The question is which thickness of a film with (001) faces gives VC (rock salt) a work function of 4.277 eV, allowing a deviation of 0.020 eV. I answer it with GPAW, at the PBEsol level. The available settings are limited to 4.1, 8.2, 12.3 and 16.5 Å. No other settings can be run.

The first run, at 4.1 Å, gives 4.014 eV. The first run used a setting at one end of the available range, and its result was too low. Only the settings on one side of it are left, so I run 12.3 Å next. It gives 4.316 eV. I choose 8.2 Å next, a setting between 4.1 Å and 12.3 Å, whose results enclose the target. It yields 4.268 eV. This meets the target of 4.277 eV within the tolerance, so no further run is needed.